**A search through crystals that contain lutetium for a specific band gap**

To find which of 12 crystals that contain lutetium has a band gap of 0.90 eV within 0.20 eV, I calculated the band gap for one candidate at a time with PBE in the unnamed code.

Previous calculations have already provided the mean nearest-neighbour distance of all candidates, as shown here:

| candidate | structure | mean nearest-neighbour distance (Å) |
|---|---|---|
| Lu3ScS4 | Pm-3m | 2.6752 |
| LuSc3S4 | Pm-3m | 2.6338 |
| LuNbSi2O8 | I-4m2 | 1.7267 |
| LuCuSeS | I4_1md | 2.4825 |
| LuSe | rock salt | 2.8188 |
| BaLiLuTeO6 | F-43m | 2.1186 |
| Lu3ScAl2Ga2O12 | R3 | 1.9758 |
| LuTaO4 | C2/c | 1.9658 |
| LuS | rock salt | 2.6919 |
| Lu2Ga8Fe | P4/mmm | 2.7325 |
| LuSc2AlO6 | R3 | 2.0080 |
| LuTaO4 | Pnc2 | 1.9693 |

A rule of thumb from earlier work on crystals that contain lutetium: where the mean nearest-neighbour distance is larger, the band gap is mostly smaller. This guides the choice here. Starting with BaLiLuTeO6, the result is 2.86 eV. The result is above the target, so I moved to a crystal with a larger mean nearest-neighbour distance, namely LuCuSeS (2.4825 Å). That gives 0.90 eV. So this crystal is the one, found after two runs.